Calculations with PBEsol, carried out in GPAW 26.7.0, were used to determine the biaxial strain in the (111) plane at which the volume per atom of MnNiRhSn (F-43m) equals 14.253 Å³ within 0.030 Å³. The search is restricted to the computed settings, namely 0, +1, +2 and +3 %.

Starting at +2 %, the value obtained is 14.643 Å³.

As stretching a crystal usually gives it more volume, and the value obtained so far was too high, the search continued with 0 %. The result was 14.271 Å³.

The search is complete. The setting 0 % gives 14.271 Å³, within the tolerance.